The ionisation energy of InAs (zinc blende) depends on the thickness of a film with (110) faces. Using LDA in PySCF, we search for the setting that brings it to 4.955 eV, within 0.003 eV. The crystal structures had been relaxed with PBE before these calculations. Each run must use one of the following settings: 6.6, 8.8, 10.9 and 13.1 Å.

At 6.6 Å, the calculation yields 5.042 eV. An initial value above the target, obtained at the limit of the range, left settings on only one side to try. Next was 8.8 Å: 5.013 eV.

The result approached the target but did not reach it. The next run, at 13.1 Å, gives 4.953 eV. With 4.953 eV at 13.1 Å, the target is met.

A complete list of the runs, given in the order in which they were performed, appears in the table below.

| thickness (Å) | ionisation energy (eV) |
|---|---|
| 6.6 | 5.042 |
| 8.8 | 5.013 |
| 13.1 | 4.953 |